### Finding the right biaxial strain in the (001) plane for a chosen density in Th2BrN2Cl (P2_1/m)

The aim is to find the biaxial strain in the (001) plane that gives Th2BrN2Cl (P2_1/m) a density of 8.9 g/cm³, within 0.1 g/cm³. This is worked out with a series of calculations using PBEsol in the unnamed plane-wave code. Only -3, -1.5, 0, +1.5 and +3 % are available as settings for the runs.

A first calculation at -1.5 % yields 8.7 g/cm³. The value so far is too low. Since stretching a crystal usually lowers its density, the next setting to try is -3 %, which gives 8.9 g/cm³. This meets the target of 8.9 g/cm³ within the tolerance, so no further runs are needed. In all, the search took two runs.